### Selecting a crystal with a target band gap from crystals of space group Amm2 that contain oxygen

We searched 12 crystals of space group Amm2 that contain oxygen for a crystal whose band gap equals 2.044 eV to within 0.100 eV, calculating one candidate at a time with PBEsol in the unnamed plane-wave code.

Values of the formation energy from earlier calculations are given for all candidates in the table that follows.

| candidate | formation energy (eV/atom) |
|---|---|
| Mg5ZnO6 | -2.4891 |
| ZrHf3O8 | -3.5147 |
| Ca2NbBiO6 | -2.4304 |
| KLaTi2O6 | -3.1523 |
| TiWO5 | -2.4879 |
| CaTiO3 | -3.1943 |
| MgCuO2 | -1.6051 |
| BaSrZn2O4 | -2.1169 |
| ZrTiAl4O10 | -3.1202 |
| KHf2FeO6 | -2.4606 |
| TiFeCoO5 | -1.8293 |
| K2TiWO6 | -2.4430 |

Candidates were selected using the trend found earlier for crystals of space group Amm2 that contain oxygen: a higher formation energy mostly came with a smaller band gap.

The initial candidate, ZrHf3O8, gave a band gap of 4.355 eV.

Since the value exceeded the target, the next candidate had a higher formation energy. This was TiWO5 (-2.4879 eV/atom), which gave 0.000 eV.

Fitting a straight line to the last two points gave a formation energy of roughly -2.9698 eV/atom for the target. The candidate nearest to this, ZrTiAl4O10 (-3.1202 eV/atom), gave 3.189 eV.

The result was too high, so a crystal with a higher formation energy was chosen next: Mg5ZnO6, with a formation energy of -2.4891 eV/atom. It gave 2.077 eV.

This crystal was therefore the one sought, and the search ended.